Finding a target formation energy in crystals of four elements

We search 13 crystals of four elements for one with a formation energy of -2.933 eV/atom, within 0.100 eV/atom. Each candidate is calculated separately with optB88-vdW in SIESTA.

The table lists the volume per atom of each candidate from earlier calculations.

| candidate | structure | volume per atom (Å³) |
|---|---|---|
| HfTiPb2O6 | Pmm2 | 13.740 |
| ScTi2AgO6 | I-42m | 10.983 |
| ScSbTe2Se | R3m | 29.471 |
| CdPbPF | P4/nmm | 20.759 |
| BaZnSO | Cmcm | 19.959 |
| Na2TaNbO6 | C2 | 13.691 |
| Rb2ZnNiCl6 | P-3m1 | 24.765 |
| Ni2SI2O | Pmm2 | 21.039 |
| Y2ZrPbO6 | R32 | 15.210 |
| ZrTi2VSi4 | Cmmm | 15.480 |
| K4BiSbO5 | Amm2 | 21.982 |
| LiMgAuSn | F-43m | 18.952 |
| KZr2BiO6 | P4/mmm | 14.293 |

Earlier results show a trend for crystals of four elements. A larger volume per atom usually comes with a higher formation energy. We choose candidates with this in mind. We start with ZrTi2VSi4, which gives -0.410 eV/atom. This is too high, so we pick a crystal with a smaller volume per atom: ScTi2AgO6, at 10.983 Å³. It gives -2.960 eV/atom. This is the crystal we wanted. We stop here.